A search among crystals of space group Imm2 for a given Young's modulus

It is asked which of 8 crystals of space group Imm2 has a Young's modulus of 351.54 GPa, within 10.00 GPa. The Young's modulus is calculated with PET-OMat-S in UPET for one candidate at a time. The mean nearest-neighbour distance of each candidate is known from earlier calculations and is listed in the table below.

```
candidate  mean nearest-neighbour distance (Å)
MgHg2Te3                                  2.84
CoNiRuSi6                                 2.35
TaVC2                                     2.16
Ti3Al8Mo                                  2.71
In2BSb3                                   2.50
Hf2NbCN2                                  2.24
Ta2SeC                                    2.38
Al5As2P3                                  2.40
```

For crystals of space group Imm2, a larger mean nearest-neighbour distance has mostly been found to go with a lower Young's modulus in earlier results, and the choice of the next candidate is guided accordingly.

The calculation is first performed for Al5As2P3, yielding a Young's modulus of 109.64 GPa. A crystal with a smaller mean nearest-neighbour distance is needed because the last value is too low. The choice falls on TaVC2 (mean nearest-neighbour distance 2.16 Å), which gives 355.16 GPa. With this, the crystal that was sought has been found.